Searching crystals of space group I4mm that contain gallium for a chosen formation energy

Using the unnamed code with PBEsol, the formation energy is calculated for one candidate at a time, to find which of 10 crystals of space group I4mm that contain gallium has a value of −0.25 eV/atom, within 0.02 eV/atom.

The table below lists the volume per atom of each candidate, taken from earlier calculations.

```
candidate  volume per atom (Å³)
SrZn3Ga                    19.6
CeGaNi2As                  16.0
MgGa3Pt                    17.5
SrGa3Pt                    20.1
YSc3GaN5                   11.6
BaGa3Pt                    21.3
Ga4Bi3Sb                   25.3
LaGa3Rh                    19.3
LaGaNi2Si                  16.6
BaGa3Cu                    20.6
```

Earlier results for crystals of space group I4mm that contain gallium show that those with a larger volume per atom mostly also have a higher formation energy. This was used to guide the choice of candidates. SrGa3Pt is calculated first, with a result of −0.68 eV/atom. The value is too low. The next choice is therefore Ga4Bi3Sb, which has a larger volume per atom of 25.3 Å³, and its result is 0.04 eV/atom. The result lies above the target, so BaGa3Pt is tried next, as its volume per atom is smaller (21.3 Å³). It gives −0.66 eV/atom. At this point the search has to end. The results so far, read together with the rule we followed, point to a volume per atom somewhere between 21.3 Å³ and 25.3 Å³, but there is no candidate left to try in that interval. Of the three runs, the one for Ga4Bi3Sb came nearest, giving 0.04 eV/atom.